Search among 14 films that contain yttrium for an ionisation energy of 5.3 eV, within 0.1 eV. Each candidate is calculated separately with PBEsol, using Quantum ESPRESSO.

The table gives the band gap of the candidates, taken from earlier calculations.

```
candidate        crystal structure                    film  band gap (eV)
YIn2N3(010)                   Immm                   7.2 Å          0.408
Y2Sc2InN5(010)                Immm                   9.3 Å          0.692
Y2Al4Ga3N9(010)                  –  14 Å, Y at the surface          1.139
Y2O3(100)                     C2/m                  18.2 Å          3.659
YHSe(11-20)                  P-6m2                   3.8 Å          0.865
La3YO6(010)                     Cm                   3.9 Å          2.859
YAlN2(11-20)                  P3m1                   5.2 Å          1.411
Ba2YNbO6(110)                    –   9 Å, O at the surface          2.384
YTlBr4(010)                   Cmmm                  20.9 Å          2.833
KY2AgO4(010)                  C2/m                   3.4 Å          2.152
Y2TeO6(10-11)                  R-3                  14.7 Å          2.852
Y2ScGaN4(11-20)                R3m                   8.2 Å          0.633
YSc2InN4(100)               I4/mmm                   9.3 Å          0.931
YScAlN3(11-20)                P3m1                   9.5 Å          0.914
```

In earlier results for films that contain yttrium, the band gap and the ionisation energy mostly rise together: a larger band gap, a higher ionisation energy. This trend guides the search among the candidates.

For YAlN2(11-20), the first candidate, the calculated ionisation energy is 3.8 eV. To raise the result, YTlBr4(010) is taken next, with a larger band gap of 2.833 eV. It gives 6.5 eV. A line through the last two points meets the target at a band gap of about 2.201 eV. KY2AgO4(010), with 2.152 eV, lies closest and yields 3.8 eV. From the last two results, a straight line places the target near a band gap of 2.530 eV. Nearest among those left: Ba2YNbO6(110) (2.384 eV). Result: 5.3 eV. This crystal meets the target 5.3 eV within the tolerance, so it is the one sought. The search ends after four runs.